### Finding the pressure that gives Si3SnO8 (Fmm2) a target density

At what pressure does Si3SnO8 (Fmm2) reach a density of 2.333 g/cm³, to within 0.005 g/cm³? To find out, we run PBE calculations in GPAW at several settings. The set of settings that can be run is fixed to 0, 1, 2, 3 and 4 GPa.

At 0 GPa, the first calculation comes out at 2.231 g/cm³. The result so far is too low. Since pressure raises the density, the next run moves to 1 GPa, which gives 2.255 g/cm³.

A linear estimate from the last two runs suggests 4.3 GPa. The nearest setting on offer is 4 GPa, and it gives 2.331 g/cm³. The result of 2.331 g/cm³ at 4 GPa is within tolerance, and the search ends here after three runs.